Calculations with SevenNet-0 in SevenNet were made one candidate at a time to find which of 10 crystals that contain nickel had a volume per atom of 16.08 Å³, with a tolerance of 0.20 Å³. For every candidate, the mean atomic mass had been known beforehand. The values are given below.

| candidate | mean atomic mass (u) |
|---|---|
| Fe3CoNi2 (P4/mmm) | 57 |
| Rb4Ni3Pd3S8 (C2) | 61 |
| NiPd3 (Cu3Au type) | 94 |
| NiSe (NiAs type) | 69 |
| Al5NiCu2Rh2 (C2/m) | 53 |
| Y2AlNiO6 (R-3) | 36 |
| Al4Ni3Pt (Pm) | 60 |
| CoNi2 (fluorite) | 59 |
| LaYNi2O6 (P4/mmm) | 44 |
| Ni2CuAg3Sn2 (P-4m2) | 93 |

Earlier results for crystals that contain nickel had shown that those with a higher mean atomic mass mostly had a larger volume per atom, and this guided the choice. The search began with LaYNi2O6, which gave 11.08 Å³. Too low a value led to NiSe, whose mean atomic mass of 69 u was higher. The calculation gave 15.41 Å³. The value lay below the target. The next candidate therefore had a higher mean atomic mass: Ni2CuAg3Sn2, with 93 u, which gave 16.19 Å³. This result met the target of 16.08 Å³ within the tolerance, so the crystal sought had been identified after three runs.